# Candidates among crystals of space group Amm2 that contain phosphorus with a prescribed minimum optical phonon frequency

Among 9 crystals of space group Amm2 that contain phosphorus, a crystal with a minimum optical phonon frequency of 86.4 cm⁻¹, within 1.0 cm⁻¹, is sought. Calculations with PBEsol in the unnamed plane-wave code are carried out for one candidate after another. Values of the bulk modulus from earlier calculations are given below for all candidates.

| candidate | bulk modulus (GPa) |
|---|---|
| Al4As3P | 75.7 |
| Al2In2SbP3 | 66.7 |
| AlInB2P4 | 107.9 |
| TaWMoP3 | 235.8 |
| Ga4AsP3 | 80.9 |
| Al2In2BiP3 | 62.2 |
| Ga4As3P | 73.0 |
| Al4AsP3 | 83.0 |
| Al2Ga2SbP3 | 73.8 |

Earlier results for crystals of space group Amm2 that contain phosphorus show that those with a higher bulk modulus mostly have a higher minimum optical phonon frequency. This was used to guide the choice of candidates.

1. Al2Ga2SbP3 is calculated first. A minimum optical phonon frequency of 47.8 cm⁻¹ is obtained.
2. With the result too low, TaWMoP3 is taken next, as its bulk modulus of 235.8 GPa is higher. It gives 86.5 cm⁻¹.

The target of 86.4 cm⁻¹ is matched within the tolerance by this crystal, and the search was closed after two runs.